Can one of 15 crystals that contain zinc reach a band gap of 2.1 eV? A match within 0.1 eV counts. We test candidates one after another with LAK, run in VASP 6.6.1. A separate method, PBE, was used earlier to relax the crystal structures. For each candidate, the table shows its known mean atomic mass.

| candidate | mean atomic mass (u) |
|---|---|
| ZnRh2Ge3 (Fmm2) | 82 |
| Zn3Te2S (I-4m2) | 81 |
| Zn3CdSe2S2 (Cmm2) | 66 |
| Ti2ZnPt (P4mm) | 89 |
| ZnSn3Se2S2 (I4/mmm) | 80 |
| Zn2CdO3 (I-4m2) | 49 |
| ZnCdSnPb2Se5 (Cm) | 111 |
| KNaZn2F6 (Fm-3m) | 31 |
| Zn3Cd5Se8 (Cm) | 87 |
| Mg3ZnO4 (Pm-3m) | 25 |
| CaZn3O4 (Pm) | 38 |
| ZnWO4 (P2/c) | 52 |
| MgZnCd6Hg2Te10 (Pm) | 122 |
| MgZn3O4 (Cm) | 36 |
| TiZn2 (P6_3/mmc) | 60 |

For crystals that contain zinc, earlier results point one way. When the mean atomic mass is higher, the band gap is mostly smaller. That helps decide which candidate to try.

For ZnRh2Ge3, the first candidate, the band gap is 0.0 eV. To bring the value up, we need a lower mean atomic mass. MgZn3O4 has 36 u and gives 2.0 eV. This is the crystal the search was looking for.